This search looked for a crystal among 9 crystals that contain palladium whose formation energy was -0.4326 eV/atom to within 0.0300 eV/atom. Each candidate was calculated separately with PBE in VASP. For each candidate, volume per atom was available from earlier calculations and is shown here.

```
candidate	structure	volume per atom (Å³)
Ni6Pd	R-3	11.59
HfPd4Si	Pmmn	15.80
Zn2FePd	P4/mmm	13.68
BaMnPd3B	Pnma	18.13
TmCoPdGe2	P4/nmm	17.08
PdPtGe2	P2_1/c	16.75
Pd4Ir2SiGe2	Pm	15.33
CoNi2Pd	I4/mmm	12.11
MgTiPd2	P4/mmm	16.33
```

Candidates were picked using a trend seen in earlier results for crystals that contain palladium, where those with a larger volume per atom mostly showed a lower formation energy. The search began with Zn2FePd, whose formation energy came out as -0.2102 eV/atom. To bring the value down toward the target, Pd4Ir2SiGe2 was taken next for its larger volume per atom of 15.33 Å³. The result was -0.4156 eV/atom. With a result within the tolerance around the target of -0.4326 eV/atom, this crystal was taken as the match after two runs.